# Finding the share of Se replaced by Te that gives GeSnSe2 (Pmn2_1) its wanted volume per atom

At which share of Se replaced by Te does the volume per atom of GeSnSe2 (Pmn2_1) reach 26.5 Å³, within 0.2 Å³? Calculations with LDA in SIESTA answer this. The available runs use 0, 25, 50, 75 and 100 %, and nothing lies in between.

A first run at 0 % returns 24.0 Å³. The search starts at the end of the available range, but the value there is too low. As a result, every remaining candidate lies on one side, and 25 % comes next. It yields 25.1 Å³. The last two runs, joined by a straight line, point to about 57 %. At 50 %, the nearest available setting, we find 26.4 Å³. That is close enough to the target of 26.5 Å³, and the search ends here.

The following table collects all the runs from this section in the order of calculation.

```json
[
  {"share replaced (%)": 0, "volume per atom (Å³)": 24.0},
  {"share replaced (%)": 25, "volume per atom (Å³)": 25.1},
  {"share replaced (%)": 50, "volume per atom (Å³)": 26.4}
]
```